### Tuning the minimum direct gap of Ga2InP3 (I-4m2) through the biaxial strain in the (110) plane

This search aims to find the biaxial strain in the (110) plane at which Ga2InP3 (I-4m2) attains a minimum direct gap of 1.05 eV, to within 0.01 eV, using PBEsol calculations in ABINIT 10.8.3. Runs were possible at 0, +0.75, +1.5 and +2.25 % and at no other settings, which limits the question to these points.

The first run, at 0 %, gives 1.14 eV.

With the first run at a limit of the range and its value too high, the search could move in one direction only. It turned next to +1.5 %, and the result was 0.96 eV.

A linear estimate from the last two runs points to about +0.75 %, so we run at +0.75 %, the closest available setting, and obtain 1.05 eV.

That is close enough to the target of 1.05 eV, and the search is complete after three runs.

The following table summarizes each of the runs described above, listed in the order they were made.

```
strain (%)  minimum direct gap (eV)
0                              1.14
1.5                            0.96
0.75                           1.05
```